### Screening crystals that contain zinc by band gap

The task is to pick from 14 crystals that contain zinc the one whose band gap is 0.7 eV, to within 0.1 eV. Each candidate in turn is calculated with PBE+D3, using CP2K 2026.2.

The mean nearest-neighbour distance of every candidate is known from earlier calculations. The table lists them.

| candidate | mean nearest-neighbour distance (Å) |
|---|---|
| MgZn2Se3 (Immm) | 2.6679 |
| ZnCdSe2 (P-4m2) | 2.5198 |
| ZnSn3O4 (Pmm2) | 2.1385 |
| Zn2TeSe (P3m1) | 2.5154 |
| Zn4Se3S (Cc) | 2.3948 |
| CaZn2 (Imma) | 2.7636 |
| ZnPb3S4 (R-3m) | 2.8354 |
| KZnF3 (cubic perovskite) | 2.2364 |
| ZnCuSn2O6 (R3) | 2.0614 |
| La6ZnGeC2 (P4/mmm) | 2.7842 |
| LaZn2 (Imma) | 2.7753 |
| MgZn3S4 (Cm) | 2.3487 |
| Zn6Te2Se3S (C2) | 2.4427 |
| Mg3ZnSe4 (Pm-3m) | 2.7359 |

Earlier results for crystals that contain zinc link the two properties: a larger mean nearest-neighbour distance usually means a smaller band gap. We use this to choose. The first calculation, for Zn4Se3S, gives a band gap of 1.4 eV. The result exceeds the target, so a larger mean nearest-neighbour distance is needed. ZnCdSe2 has 2.5198 Å and gives 0.8 eV. That matches the target of 0.7 eV. The search ends here.